**Si3Ge2Sn3C4 (P3m1): finding the pressure that gives a wanted mean nearest-neighbour distance**

At what pressure does the mean nearest-neighbour distance of Si3Ge2Sn3C4 (P3m1) reach 2.060 Å, within 0.004 Å? Calculations with PBE in VASP 6.6.1 were used to find out. Bear in mind that we can only look at 0, 5, 10 and 20 GPa, since those are the settings for which runs can be done here.

At 0 GPa, the starting point, the result is 2.151 Å.

The value so far is too high. Since pressure usually brings the atoms closer together, the next setting to try is 5 GPa, which gives 2.123 Å.

From the last two runs, a linear estimate places the target at about 16.3 GPa. At 20 GPa, the closest available setting, the result is 2.061 Å.

The run at 20 GPa gives 2.061 Å, which lies within tolerance of the target, so the search stops after three runs.